Finding a crystal with a given band gap among crystals that contain gallium

We look for a crystal among 10 crystals that contain gallium whose band gap is 1.8 eV, to within 0.1 eV. Candidates are calculated one by one with LDA in GPAW. Before these calculations, all structures had been relaxed with r2SCAN. The mean atomic mass of each candidate is already known and is listed below.

| candidate | structure | mean atomic mass (u) |
|---|---|---|
| GaIn4Sb4As | Cm | 109.1 |
| ScGaO3 | P6_3/mmc | 32.5 |
| GaPt6Pb | P4/mmm | 180.9 |
| GaIn3Se4 | Cmmm | 91.3 |
| ScTaGa2Pt2 | Pmc2_1 | 125.9 |
| Al2GaInSb4 | P-42m | 90.7 |
| Ga5InP6 | Cm | 54.1 |
| Al2GaSbP2 | Imm2 | 51.2 |
| AlGa2AsP2 | Imm2 | 50.5 |
| Ga2TeS | R-3m | 74.8 |

For crystals that contain gallium, earlier results suggest that a higher mean atomic mass usually comes with a smaller band gap, and the search follows this.

Starting with GaIn4Sb4As, we obtain 0.0 eV. Since the value falls short of the target, ScGaO3 was taken next because of its lower mean atomic mass of 32.5 u. The result is 2.7 eV. From a linear estimate based on the last two results, the target should lie at a mean atomic mass of roughly 58.0 u. We take Ga5InP6, whose mean atomic mass of 54.1 u is nearest, and get 1.2 eV. A straight line through the last two results puts the target at a mean atomic mass of about 45.5 u. Of the remaining candidates, AlGa2AsP2 comes nearest (50.5 u), and it gives 1.4 eV. No candidate was found. Going by the results collected and the rule used to choose candidates, a crystal that meets the target would have a mean atomic mass between 32.5 u and 50.5 u. None of the candidates still untried falls there. The best result, 1.4 eV, belongs to AlGa2AsP2.